At what volume per atom does the pressure of Fe (diamond) come to 0 GPa, within 2 GPa? To answer this, we carried out BLYP calculations with the unnamed plane-wave code. Runs could be performed only at 13.289, 13.893, 14.497, 15.101, 15.705, 16.309 and 16.913 Å³.

At 13.893 Å³, the first calculation yields 14 GPa.

At this point the value is too high. It is known that a smaller volume means a higher pressure. Following this, we chose 14.497 Å³, which gives 6 GPa.

The linear estimate based on the last two runs is about 14.95 Å³. At 15.101 Å³, the nearest setting available, the result is 0 GPa.

With this, the target of 0 GPa is met within the tolerance, and the search is finished after three runs.

To make the procedure easier to follow, the runs described above are listed here in the order they were made.

```json
[
  {"volume per atom (Å³)": 13.893, "pressure (GPa)": 14},
  {"volume per atom (Å³)": 14.497, "pressure (GPa)": 6},
  {"volume per atom (Å³)": 15.101, "pressure (GPa)": 0}
]
```